**Search for a given band gap among crystals that contain oxygen**

The aim is to identify, among 14 crystals that contain oxygen, a crystal whose band gap is 2.620 eV within 0.200 eV. Calculations with PBE in ABINIT are performed on one candidate at a time. The calculations rest on crystal structures obtained beforehand by relaxation with PBEsol. The following table lists the candidates together with their mean atomic mass, which is already known.

| candidate | mean atomic mass (u) |
|---|---|
| Al3InO6 (R-3) | 29 |
| AlInO3 (R3) | 38 |
| TiO2 (Fd-3m) | 27 |
| SnSiO4 (C2/c) | 35 |
| GaInO3 (R3c) | 47 |
| SrZrAl2O6 (R32) | 33 |
| MgO (wurtzite) | 20 |
| Ba2ZrPbO6 (Fm-3m) | 67 |
| MgAl2O4 (spinel) | 20 |
| VPbCO (P3m1) | 72 |
| La2O3 (P-3m1) | 65 |
| Cs6Cl4O (R-3c) | 87 |
| V2CO (R-3m) | 32 |
| ScInB2O6 (R-3) | 28 |

Earlier results for crystals that contain oxygen show that those with a higher mean atomic mass mostly have a smaller band gap, and this tendency guides the choice of candidates. Starting with MgO, the calculated band gap amounts to 3.503 eV. This result is too high, so a crystal with a higher mean atomic mass is taken next: SrZrAl2O6, whose mean atomic mass is 33 u. It gives 3.577 eV. The calculation for SrZrAl2O6 departs from the target rather than approaching it. This indicates that other factors besides the mean atomic mass play a part. The search goes on. Since the value exceeds the target, the search turns to a crystal with a higher mean atomic mass, namely GaInO3 (47 u). The result is 1.780 eV. A linear estimate based on the last two calculations gives a mean atomic mass of approximately 40 u. The search continues with AlInO3, whose mean atomic mass of 38 u is the nearest available, and obtains 2.443 eV. With this value the search is complete, as this crystal meets the requirement.